This section determines the biaxial strain in the (001) plane for which the minimum direct gap of B3AsN2 (I-4m2) is 1.06 eV within 0.01 eV. All runs use PBE in VASP. Runs are available at -1.6, -0.8, 0, +0.8 and +1.6 % and at no intermediate or further settings.

A first run at -1.6 % results in 0.90 eV.

The first run used a setting at one end of the available range, and the result was too low. Only settings on one side are therefore left, and 0 % was run next. It gave 1.01 eV.

A linear estimate from the last two results gives about +0.73 %. The closest setting that can be used is +0.8 %, and it gives 1.06 eV.

The result is within the tolerance, which ends the search. In total, three runs were needed.